Target: a minimum direct gap of 1.74 eV ± 0.02 eV for GaAlP2 (P3m1). Setting varied: pressure. Method: PBEsol+SOC in GPAW. Crystal structures were taken from earlier PBEsol relaxations. Runs are available only at 0, 2, 4 and 8 GPa.

We begin at 0 GPa and obtain 1.58 eV.

The starting run, at the edge of the range, returned a value below the target. This leaves settings on a single side. The run with 2 GPa follows and yields 1.67 eV.

The last two results, joined by a straight line, point to about 3.6 GPa. We run the nearest available setting, 4 GPa, and obtain 1.75 eV.

This meets the target of 1.74 eV within the allowed deviation. No further runs are needed.